This section locates the pressure at which the calculated lattice parameter c of CsRbSr2I6 (P4/mmm) equals 11.93 Å, within 0.04 Å. All runs use PBEsol in GPAW 26.7.0. The accessible settings are restricted to 0, 1, 2 and 4 GPa.

The search begins at 0 GPa, with a result of 12.67 Å.
The value obtained so far is too high. It is known that pressure usually shortens the lattice parameters, so the search moves to 2 GPa and obtains 12.23 Å.
A linear estimate from the last two points places the target near 3.4 GPa. We run the closest setting, 4 GPa, and obtain 11.94 Å.
The search is complete after three runs, since this value matches the target within the tolerance.